# Which biaxial strain in the (010) plane gives the wanted density for HfSnS4 (Imma)

At which biaxial strain in the (010) plane does the density of HfSnS4 (Imma) equal 5.06 g/cm³, within 0.01 g/cm³? Calculations with PBE in VASP settle it. The search is limited to -2.25, -1.5, -0.75 and 0 %. Runs cannot be made at any other setting.

The search starts at 0 %. The result is 4.89 g/cm³. So far the result is too low. Since stretching a crystal usually lowers its density, the search moves to -1.5 %. That run gives 5.01 g/cm³.

A straight line through the last two runs reaches the target at about -2.12 %. The nearest available setting is -2.25 %. It gives 5.06 g/cm³. The result meets the target of 5.06 g/cm³ within the tolerance. The search stops after three runs.